## Finding a target Young's modulus among crystals of space group P4/nmm

It is to be determined which of 10 crystals of space group P4/nmm reaches a Young's modulus of 115.2 GPa, with a tolerance of 9.0 GPa. The calculations are run one candidate at a time in the unnamed code, with PBE.

From earlier calculations, the following values of mean nearest-neighbour distance are available for the candidates:

| candidate | mean nearest-neighbour distance (Å) |
|---|---|
| ZrNiP2 | 2.4643 |
| LaZnSbS | 2.8091 |
| CaClF | 2.5741 |
| LaHS | 2.6530 |
| SrClF | 2.7213 |
| WO3 | 1.8303 |
| TaNbN | 2.2285 |
| NbCr2WN2 | 2.0650 |
| BaClF | 2.8636 |
| NdHS | 2.5490 |

For crystals of space group P4/nmm, earlier results indicate that the Young's modulus is mostly lower when the mean nearest-neighbour distance is larger. This trend was applied when selecting candidates.

1. A first calculation for NbCr2WN2 yields 350.9 GPa.
2. The result is above the target. LaZnSbS, whose mean nearest-neighbour distance is larger (2.8091 Å), is calculated next, and 32.6 GPa is obtained.
3. Fitting a straight line to the last two results gives a mean nearest-neighbour distance of about 2.6160 Å. So LaHS is next, at 2.6530 Å. Its result is 100.9 GPa.
4. Following a straight line through the last two results, a mean nearest-neighbour distance of about 2.6203 Å should fit. CaClF, with 2.5741 Å, is the nearest remaining and gives 57.9 GPa.
5. With CaClF, the result moved away from the target instead of toward it. The mean nearest-neighbour distance is evidently not all that counts, and further candidates are tried. With the result below the target, NdHS is calculated next, as its mean nearest-neighbour distance of 2.5490 Å is smaller. This yields 111.7 GPa.

This crystal matches the target of 115.2 GPa within the tolerance and is taken as the result of the search.